# Search among crystals of three elements for a target minimum direct gap

Task: find which of 8 crystals of three elements has a minimum direct gap of 0.732 eV, within 0.030 eV. The minimum direct gap is calculated for one candidate at a time with OFR2 in VASP 6.6.1. Prior to these calculations, all structures had been relaxed with r2SCAN+rVV10.

The known mean atomic mass of each candidate is listed below.

```
candidate  structure  mean atomic mass (u)
In2Ge2S5       P-3m1                    59
Ge2TeSe       Pmc2_1                    88
Sc2Te2Se        R-3m                    85
As2Te2Se        R-3m                    97
SnSb2Te4        R-3m                   125
GePb5O8          P-1                    88
Bi2Te2Se        R-3m                   150
ZrHfSe4         P2/m                    98
```

Guiding rule, from earlier results for crystals of three elements: the mean atomic mass and the minimum direct gap mostly move in opposite directions, so a higher mean atomic mass points to a smaller minimum direct gap.

The search begins with Bi2Te2Se, for which the result is 0.418 eV.

Below target. The next candidate, SnSb2Te4, has a lower mean atomic mass of 125 u and returns 0.323 eV.

SnSb2Te4 deviates from the expected trend: its value moved away from the target. Mean atomic mass alone does not determine the outcome. Continuing. Since the result is below target, ZrHfSe4 is chosen for its lower mean atomic mass of 98 u. It gives 0.716 eV.

This is the crystal that was looked for, and the search ends.